# Biaxial strain in the (001) plane required for a target density of ZrN (rock salt)

Calculations with PET-MAD-S 1.6 in UPET determine the biaxial strain in the (001) plane at which the density of ZrN (rock salt) comes to 7.29 g/cm³, within 0.02 g/cm³. Calculations are available only at -1, 0, +1 and +2 %.

The first run, at +2 %, gives 6.95 g/cm³. With the value too low and given that stretching a crystal usually lowers its density, the next run uses +1 %. It gives 7.06 g/cm³.

A linear estimate from the last two runs puts the target near -1.1 %. The closest setting available is -1 %, which gives 7.30 g/cm³. The target 7.29 g/cm³ is met within the tolerance, which ends the search after three runs.